At which biaxial strain in the (0001) plane does the volume per atom of HfMoN2 (P3m1) reach 10.45 Å³, within 0.02 Å³? I answer this question with calculations using PBEsol in VASP. Calculations are available only at the following settings: -2.4, -1.6, -0.8 and 0 %.

A first calculation at 0 % yields 10.69 Å³. The search has so far produced a value that is too high. As stretching a crystal usually gives it more volume, the setting to try next is −0.8 %. Its result is 10.57 Å³. The straight line through the previous two results meets the target near −1.60 %. I chose −1.6 % as the closest setting and obtained 10.44 Å³. With this result inside the tolerance, no further runs are needed. The search took three runs.